For Mo2TeSe2S (P3m1), the biaxial strain in the (0001) plane is varied until the volume per atom comes within 0.050 Å³ of 20.660 Å³. All runs use PET-MAD-S 1.6+D3(BJ) in UPET. The choice of setting is limited to -1.5, -0.75, 0, +0.75 and +1.5 %.

The first run, at 0 %, gives 21.023 Å³. The value so far is too high. It is known that stretching a crystal usually gives it more volume. The next setting is therefore -1.5 %. It gives 20.501 Å³. A straight line through the last two runs reaches the target at about -1.04 %. The nearest available setting is -0.75 %. It gives 20.761 Å³. The results for -1.5 % and -0.75 % lie on either side of 20.660 Å³. These two settings are neighbours, so nothing lies between them. Neither is close enough. -0.75 % comes closest, with 20.761 Å³. Interpolating in a straight line gives about -1.04 %.